# Crystals of space group Fm-3m: screening by minimum direct gap

The aim is to find, among 10 crystals of space group Fm-3m, one with a minimum direct gap of 2.591 eV (tolerance 0.090 eV). Candidates are calculated one by one using r2SCAN+D3(BJ) in the unnamed code. Values of volume per atom from earlier calculations are listed for every candidate below.

```
candidate	volume per atom (Å³)
KLaHf2O6	13.78
Ba2LaSbO6	16.13
Na6CdBr8	26.91
Ba2TaAlO6	12.56
Cs2SiF6	19.08
TiCd2SiO6	10.05
Na6CdCl8	22.79
Ca2TiSiO6	10.09
Na6CdI8	34.13
Ba2YSbO6	14.86
```

Among crystals of space group Fm-3m, a larger volume per atom has mostly gone with a larger minimum direct gap in earlier results. The search used this as a guide.

The search begins with Cs2SiF6, whose minimum direct gap comes out at 8.203 eV. The value is above the target, so Ca2TiSiO6 is chosen for its smaller volume per atom of 10.09 Å³. Its result is 2.911 eV. To bring the value down, a candidate with a smaller volume per atom is needed. TiCd2SiO6, whose volume per atom is 10.05 Å³, gives 1.307 eV. The search ended without a match. On the results gathered and the rule that guided the search, the wanted crystal should have a volume per atom between 10.05 Å³ and 10.09 Å³, but none of the untried candidates falls in that range. The closest result was that of Ca2TiSiO6, at 2.911 eV.